This search covers 15 sheets that contain gallium. The goal is a band gap of 0.5 eV, within 0.1 eV. Candidates are calculated one at a time with PBE in Quantum ESPRESSO. The table below lists the mean nearest-neighbour distance of each candidate from earlier calculations.

| candidate | mean nearest-neighbour distance (Å) |
|---|---|
| GaTlSe2 | 2.6201 |
| NaGaSeS | 2.6277 |
| GaTlSeS | 2.5612 |
| LiGaCl4 | 2.3991 |
| GaAs | 2.3696 |
| Ga2TeSe2 | 2.6210 |
| GaTe | 2.5870 |
| LiGaSeS | 2.4585 |
| GaBiTeSe2 | 2.7859 |
| ZnAlGaP2I2 | 2.4100 |
| Ga4Te2SeS | 2.5096 |
| Ga6Te2SeS3 | 2.4714 |
| Ga3AlN4 | 1.8297 |
| GaSb | 2.5667 |
| Ga2GeTe4 | 2.8000 |

For sheets that contain gallium, earlier results link two properties. A larger mean nearest-neighbour distance mostly comes with a smaller band gap. We pick candidates with this in mind. We begin with GaBiTeSe2, which gives 0.3 eV. The result is below the target. The next candidate should have a smaller mean nearest-neighbour distance. We take Ga2TeSe2, whose mean nearest-neighbour distance is 2.6210 Å. It gives 0.0 eV. The value for Ga2TeSe2 is further from the target than before. The mean nearest-neighbour distance alone does not decide the outcome. We keep searching. We are below the target. Next is Ga4Te2SeS, with a smaller mean nearest-neighbour distance of 2.5096 Å. Its result is 1.0 eV. Draw a straight line through the last two points. It meets the target at a mean nearest-neighbour distance of about 2.5653 Å. We take GaSb, with 2.5667 Å, which gives 0.0 eV. We are below the target. Next is GaTlSeS, with a smaller mean nearest-neighbour distance of 2.5612 Å. Its result is 0.4 eV. The tolerance is met. We have found the crystal we were looking for.